Which biaxial strain in the (0001) plane gives SrCaO2 (R-3m) an in-plane stress of -1.6 GPa? A result within 0.3 GPa counts as a hit. Runs are made with rigid-ion Morse in LAMMPS 22 Jul 2025. The runs are limited to -2, -1, +1 and +2 %.

We start at -2 %. The result is -3.1 GPa. Our value is too low. It is known that more stretching needs more tensile stress. This points to -1 % as the next setting. With -1 %, the value is -1.5 GPa. This value is close enough to the target. No further runs are needed. Interpolation gives a finer answer. Exactly -1.6 GPa would need about -1.06 %.